Which of 13 sheets that contain tungsten has an electron affinity of 3.79 eV, to within 0.02 eV? The electron affinity is obtained candidate by candidate from rev-vdW-DF2 calculations in CP2K 2026.2. The table below lists the mean nearest-neighbour distance of each candidate, taken from earlier calculations.

| candidate | form | mean nearest-neighbour distance (Å) |
|---|---|---|
| W2MoSe2S4 | single layer | 2.441 |
| WO2 | single layer | 2.041 |
| WTeSe | single layer | 2.628 |
| WMoTe4 | 3 layers | 2.755 |
| W2SeS3 | 2 layers | 2.434 |
| WMoS4 | 2 layers | 2.410 |
| WS2 | turned 180°, S over S | 2.418 |
| WMoTe3S | single layer | 2.593 |
| WSeS | 3 layers | 2.460 |
| WMoSe3S | 2 layers | 2.479 |
| WSe2 | 3 layers | 2.552 |
| WMoSe4 | single layer | 2.550 |
| W2Te3S | single layer | 2.580 |

In earlier work on sheets that contain tungsten, crystals with a larger mean nearest-neighbour distance were mostly found to have a smaller electron affinity. The search uses this tendency to select candidates.

The search begins with WO2, whose electron affinity comes out as 5.47 eV. As the result exceeds the target, the next candidate has a larger mean nearest-neighbour distance. This is WTeSe, at 2.628 Å, which gives 3.56 eV. A linear estimate from the last two results puts the target near a mean nearest-neighbour distance of 2.557 Å. The nearest remaining candidate is WSe2, at 2.552 Å, which yields 3.89 eV. By a linear estimate, the target corresponds to a mean nearest-neighbour distance of about 2.575 Å. W2Te3S, whose mean nearest-neighbour distance of 2.580 Å is nearest among the remaining candidates, yields 3.73 eV. The search ended without a match. The results so far and the rule that guided the search place the wanted crystal at a mean nearest-neighbour distance between 2.552 Å and 2.580 Å, but none of the untried candidates lies in that range. The closest result was that of W2Te3S, at 3.73 eV.